## Selecting from selenium-doped crystals by substitution energy

SevenNet-l3i5 calculations in SevenNet, one candidate at a time, are used to find which of 11 selenium-doped crystals reaches a substitution energy of 2.502 eV within 0.100 eV.

Earlier calculations give the change in volume per atom of each candidate:

```
candidate     crystal structure                      defect  change in volume (%)
AlB3As2P2                   R3m  Se-doped, cell of 32 atoms                  0.09
Ba2IrO4                  I4/mmm  Se-doped, cell of 35 atoms                  3.82
ZnS                    wurtzite  Se-doped, cell of 36 atoms                  0.93
Ba2LaTaO6                   R-3  Se-doped, cell of 30 atoms                  4.51
Ga2TeS2                  I4_1md  Se-doped, cell of 30 atoms                 −0.94
BaSrCa2N2Cl2                R3m  Se-doped, cell of 32 atoms                  1.27
InAs                zinc blende  Se-doped, cell of 32 atoms                  0.26
InSb                zinc blende  Se-doped, cell of 32 atoms                 −0.64
K2NaCl3                   P-3m1  Se-doped, cell of 24 atoms                  2.38
Al3In2SbAs4                 R3m  Se-doped, cell of 30 atoms                  0.14
B3BiSbAs                   P3m1  Se-doped, cell of 24 atoms                  0.25
```

Earlier results show that selenium-doped crystals with a larger change in volume per atom mostly have a higher substitution energy. The selection follows this trend.

First, Se-doped Al3In2SbAs4 is calculated: −0.219 eV. Too low. A larger change in volume per atom is needed, so Se-doped Ba2IrO4 (change in volume per atom 3.82 %) is calculated, giving 2.502 eV. With this result, the crystal matching 2.502 eV is found.